# Setting share of Hf replaced by Zr to reach a given lattice parameter b in Hf2S (P6_3/mmc)

Target: lattice parameter b of Hf2S (P6_3/mmc) at 5.8777 Å ± 0.0050 Å. Variable: share of Hf replaced by Zr. Method PBEsol, program VASP. Runs are available only at 0, 37.5, 50, 87.5 and 100 %.

At 50 %: 5.8447 Å.

Too low. One run does not show the direction, so a second run at 0 %: 5.7861 Å.

From a linear fit to the last two runs, target near 78 %. Closest setting 87.5 % gives 5.8777 Å.

This is within the tolerance around the target of 5.8777 Å, so the search ends here after three runs.